# Transverse speed of sound screening across crystals of space group P3m1 that contain sulfur

Question: which of 9 crystals of space group P3m1 that contain sulfur has a transverse speed of sound of 1.844 km/s, within 0.010 km/s? Transverse speed of sound was calculated one candidate at a time with PBEsol in VASP.

The table lists the mean nearest-neighbour distance for each candidate, from previous calculations.

| candidate | mean nearest-neighbour distance (Å) |
|---|---|
| Pb3TeSeS | 3.04 |
| Mg3Cd3Se5S | 2.56 |
| ScCuS2 | 2.32 |
| Mg3CdTeS3 | 2.50 |
| ZnCd2TeS2 | 2.51 |
| MgCdS2 | 2.47 |
| MgZn2HgS4 | 2.38 |
| ZnHgS2 | 2.38 |
| Zn3Te2S | 2.47 |

For crystals of space group P3m1 that contain sulfur, previous results show a trend: larger mean nearest-neighbour distance, mostly lower transverse speed of sound. The choice of candidates follows it. The calculated transverse speed of sound of ZnHgS2, the first candidate, is 1.901 km/s. Since the value is too high, a larger mean nearest-neighbour distance is needed. MgCdS2, with 2.47 Å, gives 2.214 km/s. Contrary to the rule of thumb, MgCdS2 lands further from the target, so more than mean nearest-neighbour distance matters. Since the value is too high, a larger mean nearest-neighbour distance is needed. Mg3Cd3Se5S, with 2.56 Å, gives 1.849 km/s. That is close enough to 1.844 km/s to be within the tolerance, so this crystal is the one sought.